### The share of Se replaced by S at which La2Se2O (P2_1/c) reaches a target lattice parameter a

At which share of Se replaced by S does the lattice parameter a of La2Se2O (P2_1/c) come to 8.8803 Å, within 0.0100 Å? We determine this with PBEsol in VASP. Calculations are possible at 0, 12.5, 62.5, 87.5 and 100 % and at no intermediate or further settings.

Our first run uses 87.5 % and returns 8.6506 Å. The value is too low. With only one run we cannot tell the direction, so we try 100 % as well and obtain 8.5836 Å. The last two runs, joined by a straight line, point to about 45 %. At 62.5 %, the nearest available setting, the result is 8.7262 Å. From a linear estimate through the last two runs, the target lies at about 22 %. The closest setting we can use is 12.5 %, which gives 8.8085 Å. The last step goes the right way but not far enough, so we continue to 0 % and obtain 8.8811 Å. This lies within the tolerance of the target, so the search ends. For exactly 8.8803 Å, interpolation between the runs suggests about 0.1 %.